**Which of the crystals that contain selenium has the wanted volume per atom**

Among 14 crystals that contain selenium, we look for one with a volume per atom of 20.27 Å³ ± 0.30 Å³. Candidates are calculated one by one with rev-vdW-DF2 in VASP 6.6.1. Each candidate's mean atomic mass, known in advance, is given below.

| candidate | structure | mean atomic mass (u) |
|---|---|---|
| W3MoTe3SeS4 | Pm | 103 |
| TaNbCr2Se8 | Pm | 84 |
| Cd2TeSe | P4/nmm | 108 |
| Nb2SeS3 | P3m1 | 60 |
| ZrVSe3S | P3m1 | 69 |
| WSn2Se3S3 | P3m1 | 84 |
| ZrWSe4 | P2/m | 98 |
| Sn2Te3Se | Imm2 | 117 |
| BiSbTeSe2 | P2/m | 123 |
| TaPt2Se6 | C2/m | 116 |
| Sn8Se7S | Pm | 96 |
| GeSnSe2 | Pma2 | 87 |
| VCrTe2Se2 | P-6m2 | 86 |
| HfVSnSe6 | P3m1 | 91 |

For crystals that contain selenium, a higher mean atomic mass has mostly gone with a larger volume per atom in earlier results, and the choice follows this.

The first candidate is W3MoTe3SeS4. Its volume per atom comes out as 21.14 Å³.

The result is above the target. A lower mean atomic mass is needed, so ZrWSe4 (98 u) comes next and gives 22.14 Å³.

ZrWSe4 does not follow the guide, as its result moved away from the target. So more than mean atomic mass matters, and the search continues. Since the value is too high, the next candidate has a lower mean atomic mass: GeSnSe2, with 87 u. Result: 25.95 Å³.

Against the rule of thumb, the result for GeSnSe2 lies further from the target. Mean atomic mass alone does not decide the outcome, and the search goes on. To lower the result, the next crystal has a lower mean atomic mass: Nb2SeS3, 60 u, giving 20.06 Å³.

After four runs, Nb2SeS3 meets the target with 20.06 Å³.